The task is to find which of 11 crystals of space group Cm has a band gap of 1.05 eV, give or take 0.05 eV. Each candidate is calculated in turn with LAK, using VASP 6.6.1. These calculations start from structures that had already been relaxed, using r2SCAN+D3(BJ) rather than the method applied here.

To guide the choice, the table below gives the mean atomic mass of each candidate, which is known in advance.

\begin{tabular}{lr}
\hline
candidate & mean atomic mass (u) \\
\hline
Mo4Se5S3 & 72.90 \\
Zr2HfSnS8 & 61.34 \\
Sb4Te4SeS & 110.85 \\
Zr2HfSnSe8 & 92.62 \\
Pt2Sn2SeS7 & 77.58 \\
Pt4TeSe4S3 & 110.00 \\
Sn2Te3S & 108.71 \\
Zr2HfSnTe8 & 125.04 \\
NbW3S8 & 75.08 \\
Mo4TeSe4S3 & 76.96 \\
In2TeSe & 109.05 \\
\hline
\end{tabular}

The choice of candidates is guided by what earlier results show for crystals of space group Cm: a higher mean atomic mass usually comes with a smaller band gap.

1. Starting with Mo4TeSe4S3, we find a band gap of 0.69 eV.
2. The last result lies below the target, which calls for a lower mean atomic mass. The candidate Mo4Se5S3, at 72.90 u, yields 1.05 eV.

This is close enough to the target of 1.05 eV, so this crystal is the one the search was looking for, found after two runs.